Calculations with r2SCAN in the unnamed plane-wave code are used to search 11 crystals that contain niobium for one whose formation energy comes to −0.34 eV/atom, allowing a deviation of 0.06 eV/atom, with one candidate calculated at a time. For each of the candidates, the mean nearest-neighbour distance is known from previous calculations, as summarised in the table that follows.

```json
[
  {"candidate": "TaNbMoC2 (R3m)", "mean nearest-neighbour distance (Å)": 2.159},
  {"candidate": "NbMoSi (P3m1)", "mean nearest-neighbour distance (Å)": 2.500},
  {"candidate": "Nb3Cu2 (I4/mmm)", "mean nearest-neighbour distance (Å)": 2.679},
  {"candidate": "Zr5Nb2N7 (C2/m)", "mean nearest-neighbour distance (Å)": 2.232},
  {"candidate": "TaNbN2 (Pmma)", "mean nearest-neighbour distance (Å)": 2.206},
  {"candidate": "Nb2SiC (P-6m2)", "mean nearest-neighbour distance (Å)": 2.370},
  {"candidate": "HfTaNb4N6 (Amm2)", "mean nearest-neighbour distance (Å)": 2.197},
  {"candidate": "NbMoN (P3m1)", "mean nearest-neighbour distance (Å)": 2.131},
  {"candidate": "Ti2NbMoN4 (Cmmm)", "mean nearest-neighbour distance (Å)": 2.146},
  {"candidate": "Nb4CN2 (I4/mmm)", "mean nearest-neighbour distance (Å)": 2.151},
  {"candidate": "Nb7Ru (I4/mmm)", "mean nearest-neighbour distance (Å)": 2.807}
]
```

Previous results for crystals that contain niobium suggest a common trend: where the mean nearest-neighbour distance is larger, the formation energy is mostly higher as well, and the search draws on this.

The first candidate is Nb3Cu2, and its formation energy is calculated to be 0.03 eV/atom.

The result is too high, so a candidate with a smaller mean nearest-neighbour distance is needed, and NbMoSi, at 2.500 Å, gives 0.09 eV/atom.

Against the rule of thumb, NbMoSi takes the value further from the target, so the mean nearest-neighbour distance evidently does not decide the outcome on its own. The search goes on from here. With the value too high, the next choice is Nb2SiC, which has a smaller mean nearest-neighbour distance of 2.370 Å and gives −0.36 eV/atom.

With this result, the crystal in question is identified as the one that was sought, after three runs in total.